The aim here is to find the pressure that gives BaMg2Sb2 (P-3m1) a minimum direct gap of 1.355 eV, within 0.005 eV. All runs use PBEsol, in CP2K. The calculations cover only the settings 0, 1.5, 3 and 4.5 GPa.

Starting at 3 GPa, the value is 1.401 eV.
This lies above the target. To find the direction, a second run is made at 0 GPa. The result is 1.455 eV.
A linear estimate from the last two runs puts the target near 5.6 GPa. The closest available setting is 4.5 GPa, which gives 1.357 eV.
This meets the target of 1.355 eV within the tolerance. The search is complete.

Every run described so far appears in the table below, in the order in which it was done.

| pressure (GPa) | minimum direct gap (eV) |
|---|---|
| 3 | 1.401 |
| 0 | 1.455 |
| 4.5 | 1.357 |